## Looking for a target band gap among crystals of three elements

Goal: among 12 crystals of three elements, find one whose band gap is 3.799 eV, allowing 0.100 eV either way. We run PW91 in ABINIT for one candidate at a time.

Known mean atomic mass of the candidates:

```
candidate  structure  mean atomic mass (u)
LiNbO3           R3c                 29.57
Zn2TeSe         P3m1                 84.33
NaLiH2        P4/mmm                  7.99
ScNbO4         P-4m2                 33.64
ZnCdSe2          R3m                 83.93
Sc2AlN3         Immm                 26.49
NbAlO4         P-4m2                 30.65
AlIn2N3         Immm                 49.77
NaCuCl2       P4/mmm                 39.36
ZnHgSe2          R3m                105.98
ZnCdTe2          R3m                108.25
ZrTiO4         I-4m2                 33.85
```

The choice is guided by a trend seen in earlier results for crystals of three elements: the ones with a higher mean atomic mass mostly have a smaller band gap.

Starting with ZnCdSe2, we get 0.576 eV. To bring the value up, we choose a crystal with a lower mean atomic mass, namely NaLiH2 (7.99 u). The result is 3.765 eV. This crystal meets the target of 3.799 eV within the tolerance, and the search ends.